The question is at which biaxial strain in the (0001) plane the strain normal to the plane of GaAlAs2 (P3m1) reaches 0.63 %, within 0.10 %. Calculations with SevenNet-0+D3(BJ) in SevenNet answer it. Only the settings -2, -1, +1 and +2 % are available for runs.

Starting at +2 % gives a value of -1.36 %.

It is known that a crystal that is stretched in a plane usually gets thinner across it. The value reached so far is too low. The next run therefore uses -1 %. Its result is 0.70 %.

The tolerance is met. The search is complete after two runs.